I searched for the biaxial strain in the (001) plane that gives ZnBi (Pbca) a mean nearest-neighbour distance of 2.7062 Å, accepting a deviation of 0.0010 Å. All runs used PBEsol with VASP 6.6.1. It should be said that the calculations are restricted to 0, +1.5, +3 and +4.5 %.

At 0 %, the calculation gives 2.6860 Å. Because stretching a crystal usually moves its atoms apart, and the current value is too low, the appropriate next step is +1.5 %. The run there gives 2.6952 Å.

A straight line through the last two runs reaches the target at about +3.3 %. The nearest available setting is +3 %, which gave 2.7057 Å. This meets the target within the tolerance. The search is complete after three runs.